We want to find the biaxial strain in the (010) plane at which GaIn3Sb2As2 (Cm) has a volume per atom of 29.649 Å³, give or take 0.070 Å³. To get there, we run LDA in CP2K. The runs are limited to -1.2, 0, +1.2 and +2.4 %, with nothing in between.

Starting at 0 %, we get 29.140 Å³. We know that stretching a crystal usually gives it more volume. With the current value too low, the sensible next step is +2.4 %, and that gives 30.108 Å³. From a straight line through the last two runs, the target should be around +1.3 %. We run at +1.2 %, the nearest available setting, and get 29.611 Å³. That's within the tolerance of the target, so we can stop here.

Here is the whole sequence of runs, first to last.

```
strain (%)  volume per atom (Å³)
0                         29.140
2.4                       30.108
1.2                       29.611
```